Adjusting strain along [001] under uniaxial stress to reach a target band gap in NbInTe2O2 (P2_1)

This section finds the strain along [001] under uniaxial stress at which the band gap of NbInTe2O2 (P2_1) comes to 1.04 eV, within 0.01 eV, using calculations with HSE06@PBE in GPAW. The crystal structures had been relaxed with PBEsol before these calculations. Calculations are available only at -2, -1, 0, +1 and +2 %.

Starting at 0 %, the result is 1.00 eV. As the value falls short of the target and the direction is not yet known, the next run is at +1 %. It gives 0.96 eV. By a linear estimate from the last two runs, the target lies at about -1.0 %. The closest setting that can be used is -1 %, and it gives 1.02 eV. A straight line through the last two runs reaches the target at about -1.7 %. The nearest available setting is -2 %, which gives 1.04 eV. Since the value is now within the tolerance, no further runs are needed. The search took four runs in all.